The target is a work function of 3.96 eV, with a tolerance of 0.02 eV. There are 12 films with (010) faces that contain tin to choose from. We calculate them one at a time, with PBEsol in GPAW. For each candidate, the mean nearest-neighbour distance has been calculated before. These values are collected below.

```
candidate          crystal structure                     film  mean nearest-neighbour distance (Å)
In2TlSn3(010)                      –  10 Å, Tl at the surface                                 3.15
In2CdSn3(010)                      –  10 Å, Cd at the surface                                 3.05
Si3GeSn6Pb2(010)                   –   8 Å, Pb at the surface                                 2.68
Hf3Sn3S2O10(010)                   –   10 Å, S at the surface                                 2.09
Si3GeSn6C2(010)                    –    8 Å, C at the surface                                 2.23
InSn(010)                       C2/m                    6.8 Å                                 3.11
SiGeSn2(010)                       –   8 Å, Ge at the surface                                 2.61
VGeSn(010)                      Fdd2                   11.2 Å                                 2.60
Ga4Si3Ge3Sn2(010)                  –   8 Å, Ga at the surface                                 2.58
PdSn(010)                       Pnma                    5.9 Å                                 2.64
Si3GeSn6As2(010)                   –   8 Å, As at the surface                                 2.59
AuPdSn8(010)                    C222                    5.8 Å                                 2.75
```

For films with (010) faces that contain tin, a larger mean nearest-neighbour distance mostly goes with a smaller work function. Earlier results show this. It helps us pick the next candidate.

First we calculate PdSn(010). The result is 4.38 eV.

This result is too high. So we pick a crystal with a larger mean nearest-neighbour distance. We choose In2CdSn3(010), whose mean nearest-neighbour distance is 3.05 Å. It gives 4.08 eV.

The result is above what we want. We turn to In2TlSn3(010), which has a larger mean nearest-neighbour distance of 3.15 Å. Its calculation gives 3.85 eV.

A straight line through the last two results puts the target at a mean nearest-neighbour distance of about 3.10 Å. Of the remaining candidates, InSn(010) comes nearest (3.11 Å), and it gives 4.04 eV.

After four runs, the search has not found the crystal it was looking for. The search rule and the results so far both point to a mean nearest-neighbour distance between 3.11 Å and 3.15 Å. We checked the remaining candidates against this range. None of them falls inside it. For comparison, the closest result was 4.04 eV, for InSn(010).